The question here is at which biaxial strain in the (11-20) plane the volume per atom of Ti5CN4 (R-3m) reaches 9.113 Å³, within 0.010 Å³. Calculations with GFN1-xTB in tblite are used to answer it. Calculations are available only at the following settings: -3, -2, -1 and 0 %.

Starting at 0 %, the result is 9.318 Å³.

With the result too high, we can rely on a simple physical fact: stretching a crystal usually gives it more volume. The setting that this suggests next is −1 %, and it gives 9.215 Å³.

Following a straight line through the previous two results leads to about −2.0 %, so the next run is at −2 %. It gives 9.116 Å³.

This is close enough to 9.113 Å³ to end the search, which took three runs in total.

Each run mentioned above appears in the table that follows, listed in the sequence in which it was made.

```
strain (%)  volume per atom (Å³)
0                          9.318
−1                         9.215
−2                         9.116
```